At which biaxial strain in the (001) plane does the strain normal to the plane of NbBi (I4_1md) come to 1.8 %, within 0.2 %? The question is addressed by calculations with PET-MAD-S 1.6, carried out in UPET. Because the runs were restricted to -1.6, -0.8, +0.8 and +1.6 %, intermediate settings are not considered here.

At +1.6 %, the initial calculation yields -1.4 %. As the result is too low and a crystal that is stretched in a plane usually gets thinner across it, the search moves to -0.8 %. That run gives 0.8 %.

A straight line through the last two runs reaches the target at about -1.89 %. The nearest available setting is -1.6 %, which gives 1.8 %. In total three runs were needed, as this result falls within the tolerance.